### Tuning the volume per atom of SrSnO3 (cubic perovskite) by strain along [111] under uniaxial stress

Runs with PBE in GPAW 26.7.0 search for the strain along [111] under uniaxial stress that brings the volume per atom of SrSnO3 (cubic perovskite) to 13.91 Å³, within 0.01 Å³. Runs are possible only at -2, -1, 0, +1 and +2 %.

A first calculation at 0 % returns 13.80 Å³.

Because stretching a crystal usually gives it more volume, a value that is too low calls for a move toward +1 %. There the result is 13.86 Å³.

A straight line through the last two runs reaches the target near +1.8 %. The nearest available setting is +2 %, which gives 13.93 Å³.

No setting hits the target. +1 % and +2 % are neighbours, and 13.91 Å³ lies between their results, but neither result is within the tolerance. Closest is +2 %, with 13.93 Å³. A straight line between the two reaches 13.91 Å³ at about +1.7 %.

Below, each run from the text above appears in sequence.

| strain (%) | volume per atom (Å³) |
|---|---|
| 0 | 13.80 |
| 1 | 13.86 |
| 2 | 13.93 |